A crystal is sought among 12 crystals of space group Cm whose minimum direct gap lies within 0.1 eV of 4.0 eV. The candidates are calculated in turn with PBEsol, run in the unnamed plane-wave code. The table below gives the formation energy of every candidate, taken from earlier calculations.

| candidate | formation energy (eV/atom) |
|---|---|
| Ga4SbP3 | −0.29 |
| AlGa3As2P2 | −0.40 |
| Al4SbAs3 | −0.33 |
| Ga6As5P | −0.33 |
| Ge4Sn2Te3Se3 | −0.21 |
| ZnBe2CdTe3Se | −0.43 |
| Al2InBN4 | −0.74 |
| YAl3Ga2N6 | −1.08 |
| B4SbAsP2 | −0.04 |
| Al2Cd3SnO8 | −1.86 |
| ZrHfGe2O8 | −2.55 |
| Zn5Cd5Te8S2 | −0.40 |

For crystals of space group Cm, earlier results suggest that a higher formation energy usually comes with a smaller minimum direct gap, so the choice follows that trend.

We start with Ga4SbP3, which gives 0.3 eV.

This is too low, so a crystal with a lower formation energy is taken next: ZrHfGe2O8, with −2.55 eV/atom. It gives 4.0 eV.

This crystal is the one sought, and the search ends.